We look for a crystal among 10 crystals that contain strontium whose minimum direct gap is 3.738 eV, within 0.070 eV. The minimum direct gap is calculated with revPBE, using SIESTA, for one candidate after the other. The crystal structures were relaxed beforehand with r2SCAN, a different method from the one used for these calculations.

We already have the mean atomic mass for all candidates, as listed below.

```
candidate	structure	mean atomic mass (u)
BaSrTi2O6	P4/mmm	41.7
SrTi2PbO6	I4mm	48.7
BaSrHf2O6	P4/mmm	67.8
BaSrZr2O6	P4/mmm	50.3
BaSrTi2O6	I4mm	41.7
Sr3ZrHfTiO9	Amm2	48.3
Sr2ZrHfO6	P4/mmm	54.1
SrCaTi2O6	I4mm	31.9
Sr2ZrTiO6	Fm-3m	41.0
SrMgTi2O6	I4mm	30.4
```

We can narrow the search with a trend seen in earlier results for crystals that contain strontium: those with a higher mean atomic mass mostly also have a larger minimum direct gap.

For BaSrTi2O6 (I4mm), the first candidate, the calculated minimum direct gap is 1.831 eV. Since the result is below the target, we look for a higher mean atomic mass. BaSrHf2O6, at 67.8 u, gives 3.970 eV. Too high. The next choice is Sr2ZrHfO6, with a lower mean atomic mass of 54.1 u, and it yields 3.765 eV. Sr2ZrHfO6 meets the target with 3.765 eV, after three runs.